## Screening of crystals of space group I4/mcm for a target band gap

Which of 8 crystals of space group I4/mcm has a band gap of 0.644 eV within 0.100 eV? To answer this, the band gap was calculated candidate by candidate using HSE06 in VASP. Atomic positions and cell parameters were taken from earlier relaxations with LDA.

Known values of the mean atomic mass for the candidates are as follows.

```
candidate  mean atomic mass (u)
AlTlSe2                    97.3
InTlSe2                   119.3
TlTe                      166.0
SrTiO3                     36.7
MgTiO3                     24.0
PbTiO3                     60.6
GaTlSe2                   108.0
CaTiO3                     27.2
```

Within crystals of space group I4/mcm, earlier results link a higher mean atomic mass to a smaller band gap in most cases. The candidates were chosen on this basis.

1. The search starts with TlTe, which gives 0.000 eV.
2. The value lies below the target. GaTlSe2, whose mean atomic mass is lower at 108.0 u, was calculated next and gives 0.696 eV.

This crystal meets the criterion, and the search stops here.